Crystals of space group P4/nbm selected by effective electron mass

Calculations with PBEsol in the unnamed code, carried out for one candidate at a time, are used to find which of 8 crystals of space group P4/nbm has an effective electron mass of 0.8 mₑ within 0.1 mₑ. Values of band gap for the candidates, obtained in earlier calculations, are collected in the table below.

\begin{tabular}{lr}
\hline
candidate & band gap (eV) \\
\hline
YTaO4 & 4.20 \\
BiVO4 & 1.33 \\
SrAlGaS4 & 2.45 \\
LaAl2BiO6 & 2.92 \\
YNbO4 & 3.63 \\
LaScAl2O6 & 2.80 \\
LaLuAl2O6 & 3.43 \\
ZrGeO4 & 3.58 \\
\hline
\end{tabular}

Earlier calculations on crystals of space group P4/nbm indicate that band gap and effective electron mass mostly rise together: a larger band gap usually accompanies a larger effective electron mass. The candidates are chosen accordingly.

YTaO4 is taken first and gives 2.8 mₑ. Since the result is too high, LaScAl2O6 is chosen next for its smaller band gap (2.80 eV). Its calculation yields 0.8 mₑ. With its result inside the tolerance, this crystal is the one sought, and no further candidates are examined.